Finding the strain along [100] under uniaxial stress at which WO3 (P2_1/c) has the desired density

This search concerns WO3 (P2_1/c): which strain along [100] under uniaxial stress brings its density to 6.75 g/cm³, within 0.01 g/cm³? Each run is a calculation with PBE in VASP 6.6.1. The runs are restricted to the settings -1, 0, +1 and +2 %. Intermediate values cannot be computed.

At 0 %, the first calculation yields 6.71 g/cm³. It is known that stretching a crystal usually lowers its density. With the current value too low, this points to -1 % as the next setting, which gives 6.75 g/cm³. The result lies within the tolerance of the target value, so the search is complete after two runs.